Among 13 crystals that contain arsenic, one with a basal-plane phonon-limited resistivity at 300 K of 13 μΩ cm (tolerance 2 μΩ cm) is sought. Each candidate is calculated in turn at the PBEsol level in the unnamed plane-wave code.

Values of Fermi velocity for each candidate, from earlier calculations, are listed below.

<table>
<tr><th>candidate</th><th>structure</th><th>mean Fermi velocity (×10⁵ m/s)</th></tr>
<tr><td>Mo2AsN</td><td>P-6m2</td><td>4.54</td></tr>
<tr><td>Sc2AsSe</td><td>R-3m</td><td>5.83</td></tr>
<tr><td>TaMoAsC</td><td>P3m1</td><td>3.12</td></tr>
<tr><td>Ti2AsC</td><td>R-3m</td><td>2.98</td></tr>
<tr><td>Sc2AsS</td><td>R-3m</td><td>6.23</td></tr>
<tr><td>ZrAs</td><td>NiAs type</td><td>4.20</td></tr>
<tr><td>SnAs</td><td>I4mm</td><td>13.30</td></tr>
<tr><td>In2AsP</td><td>R-3m</td><td>7.14</td></tr>
<tr><td>Mo2BAs</td><td>P-6m2</td><td>4.35</td></tr>
<tr><td>Sc2AsTe</td><td>R-3m</td><td>4.93</td></tr>
<tr><td>VAs</td><td>NiAs type</td><td>2.21</td></tr>
<tr><td>Ga2AsP</td><td>R-3m</td><td>8.30</td></tr>
<tr><td>TaAs2</td><td>I4/mmm</td><td>9.00</td></tr>
</table>

For crystals that contain arsenic, earlier results indicate that a higher Fermi velocity mostly goes with a lower basal-plane phonon-limited resistivity at 300 K. The next candidate is chosen on this basis.

The first candidate is Mo2BAs. Its basal-plane phonon-limited resistivity at 300 K comes out as 24 μΩ cm. The result exceeds the target. The next candidate has a higher Fermi velocity: Sc2AsS (6.23 ×10⁵ m/s), which gives 19 μΩ cm. Fitting a straight line to the last two points, the target corresponds to a Fermi velocity near 8.49 ×10⁵ m/s. Ga2AsP, at 8.30 ×10⁵ m/s, is the nearest candidate left and yields 24 μΩ cm. For Ga2AsP, the value shifted in the wrong direction. The Fermi velocity therefore does not determine the result alone, and further candidates are needed. Since the value is above the target, TaAs2 is chosen next for its higher Fermi velocity of 9.00 ×10⁵ m/s. It yields 13 μΩ cm. This is the required crystal. The search is complete after four runs.